The question is which of 12 crystals of space group P3m1 has a density of 4.7 g/cm³, within 0.3 g/cm³. It is answered by calculating the density of the candidates one by one, with MACE-MPA-0 in MACE 0.3.16. The following table lists the mean atomic mass of each candidate, which is already known.

| candidate | mean atomic mass (u) |
|---|---|
| Al3SbPN | 41 |
| Ti3GeO8 | 29 |
| MgZn4SnO6 | 42 |
| MgSiN2 | 20 |
| CaTiSO2 | 30 |
| GaAlN2 | 31 |
| CoPdPt | 120 |
| Ni5Pt3Si4 | 83 |
| CdHgPCl | 95 |
| AlNi2Ag | 63 |
| Ga3AlAs4 | 67 |
| ZrTiVN3 | 39 |

Earlier results for crystals of space group P3m1 show that those with a higher mean atomic mass mostly have a higher density. This is used to guide the choice of the next candidate.

The search is started with AlNi2Ag. Its density comes out as 7.7 g/cm³. This result is too high, so a crystal with a lower mean atomic mass is chosen next: ZrTiVN3, whose mean atomic mass is 39 u. It gives 6.3 g/cm³. A lower mean atomic mass should bring the value down, so Ti3GeO8 is chosen, with 29 u. Its result is 2.0 g/cm³. From the last two results, a straight line suggests a mean atomic mass of about 35 u. The candidate closest to this is GaAlN2, with 31 u, and a value of 4.6 g/cm³ is found. Since the result is close enough to the target, 4.7 g/cm³, this crystal is taken as the answer.